### Tuning the minimum direct gap of TiSn3SeS7 (P3m1) by strain along [11-20] under uniaxial stress

Which strain along [11-20] under uniaxial stress gives TiSn3SeS7 (P3m1) a minimum direct gap of 0.615 eV, within 0.030 eV? Runs with HSE06 in VASP are used to find it. The crystal structures were relaxed with rev-vdW-DF2 before these calculations. Runs are available only at -4.5, -3, -1.5 and 0 %.

Run one is at 0 % and gives 0.914 eV. The starting setting was the most extreme one available. Its value exceeded the target. Settings on the far side do not exist, so the search moved the other way. With -1.5 %, the value is 0.876 eV. The direction was right, and the step was too small. At -4.5 %, further on, the result is 0.387 eV. A straight line through the last two results meets the target near -3.1 %. The run at -3 % gives 0.627 eV. This value lies close enough to the target of 0.615 eV. The search is complete.